Target: an electron affinity of 1.022 eV for LiBO2 (I-42d), tolerance 0.004 eV. Variable: thickness of a film with (110) faces. Calculations: PBE in Quantum ESPRESSO. The accessible settings are limited to 4.5, 6, 7.4 and 8.9 Å.

Starting at 6 Å, the calculation gives 1.081 eV. This is above the target. One run does not show which direction to go, so a second run is made at 4.5 Å. It gives 1.102 eV.

Since the last step moved away from the target, the next setting is 7.4 Å, on the other side. The result is 1.046 eV. Continuing in the same direction, the run at 8.9 Å gives 1.020 eV. The result meets the target of 1.022 eV within tolerance. The search ends after four runs.